The aim is to find the strain along [001] under uniaxial stress at which the uniaxial stress of TiRu2WO8 (P2/m) reaches 0.99 GPa, to within 0.20 GPa. This is determined from calculations with PBEsol in VASP. The settings open to calculation are limited to -1.5, -0.75, +0.75 and +1.5 %.

Starting at +1.5 %, the result is 2.02 GPa.

At this stage the result is too high. It is known that more stretching needs more tensile stress, so the search moved to -0.75 %, which gave -0.90 GPa.

A straight line through the last two runs reaches the target at about +0.71 %. The nearest available setting is +0.75 %, which gives 0.91 GPa.

The result is within the tolerance, and no further runs are needed.